### Finding a target substitution energy among nitrogen-doped crystals

The task is to find which of 17 nitrogen-doped crystals has a substitution energy of 2.5 eV, within 0.3 eV. We calculate the substitution energy one candidate at a time with PBEsol in Quantum ESPRESSO. Earlier calculations give the change in volume per atom of each candidate, as listed below.

<table>
<tr><th>candidate</th><th>crystal structure</th><th>defect</th><th>change in volume (%)</th></tr>
<tr><td>YC2</td><td>I4/mmm</td><td>N-doped, cell of 24 atoms</td><td>-0.796</td></tr>
<tr><td>Mg2Zn2Se3S</td><td>P3m1</td><td>N-doped, cell of 32 atoms</td><td>-3.300</td></tr>
<tr><td>SiC</td><td>P6_3mc</td><td>N-doped, cell of 32 atoms</td><td>-0.523</td></tr>
<tr><td>Ta2O5</td><td>C2/m</td><td>N-doped, cell of 28 atoms</td><td>0.844</td></tr>
<tr><td>LaC2</td><td>I4/mmm</td><td>N-doped, cell of 24 atoms</td><td>-1.003</td></tr>
<tr><td>Nb2O5</td><td>Pbam</td><td>N-doped, cell of 28 atoms</td><td>5.399</td></tr>
<tr><td>PbTiO3</td><td>Pmm2</td><td>N-doped, +0.75% biaxial strain in the (100) plane, cell of 30 atoms</td><td>0.508</td></tr>
<tr><td>Li2MgSi</td><td>P-43m</td><td>N-doped, cell of 32 atoms</td><td>-1.954</td></tr>
<tr><td>VTl3S4</td><td>I-43m</td><td>N-doped, cell of 32 atoms</td><td>-2.717</td></tr>
<tr><td>Pb4SeS3</td><td>P4/mmm</td><td>N-doped, cell of 32 atoms</td><td>-1.754</td></tr>
<tr><td>Ga2InAsP2</td><td>P3m1</td><td>N-doped, cell of 24 atoms</td><td>-3.954</td></tr>
<tr><td>TiRu3O8</td><td>Cmmm</td><td>N-doped, cell of 24 atoms</td><td>-0.098</td></tr>
<tr><td>Ba3Sr3P4O16</td><td>C2/m</td><td>N-doped, cell of 26 atoms</td><td>1.222</td></tr>
<tr><td>Ca3SiO5</td><td>R3m</td><td>N-doped, cell of 27 atoms</td><td>0.675</td></tr>
<tr><td>Ca3PbO</td><td>Pm-3m</td><td>N-doped, cell of 35 atoms</td><td>0.492</td></tr>
<tr><td>BaSrTi2O6</td><td>Pmm2</td><td>N-doped, cell of 30 atoms</td><td>1.002</td></tr>
<tr><td>Mg5ZnO6</td><td>C2/m</td><td>N-doped, cell of 24 atoms</td><td>0.664</td></tr>
</table>

Among nitrogen-doped crystals, those with a larger change in volume per atom mostly have a higher substitution energy, according to earlier results. We use this to choose the next candidate. The search begins with N-doped Ga2InAsP2. Its substitution energy comes out at 1.4 eV. The value undershoots, so we select N-doped VTl3S4, whose change in volume per atom of -2.717 % is larger. This gives 2.6 eV. This crystal fits the target of 2.5 eV, and the search stops here.